The aim is to find, among 13 crystals that contain zirconium, one with a minimum direct gap of 1.50 eV, within 0.03 eV. Candidates are calculated one after the other with r2SCAN in GPAW. All calculations start from structures relaxed earlier with PBE+D3(BJ). The following table gives the mean atomic mass of each candidate, known before the search.

| candidate | mean atomic mass (u) |
|---|---|
| ZrSnSeS3 (P3m1) | 64 |
| ZrHf3S8 (P2/m) | 74 |
| ZrSnS4 (P-3m1) | 56 |
| ZrHfS4 (P2/m) | 66 |
| Zr2Se3S (P3m1) | 75 |
| Zr2SeS3 (P3m1) | 60 |
| ZrSeS (P3m1) | 67 |
| ZrSeS (R3m) | 67 |
| ZrS2 (CdI2 type) | 52 |
| ZrSnSe2S2 (P-3m1) | 72 |
| ZrHf2S6 (R-3) | 71 |
| ZrHf2Se5S (P3m1) | 97 |
| ZrTeSe (R3m) | 99 |

For crystals that contain zirconium, earlier results link a higher mean atomic mass to a smaller minimum direct gap in most cases. Candidates are chosen with this in mind.

1. First, ZrTeSe is calculated. Result: 0.83 eV.
2. This is too low, so the next candidate has a lower mean atomic mass: ZrSeS (P3m1), with 67 u. It gives 1.51 eV.

With 1.51 eV, ZrSeS (P3m1) meets the target. The search ends after two runs.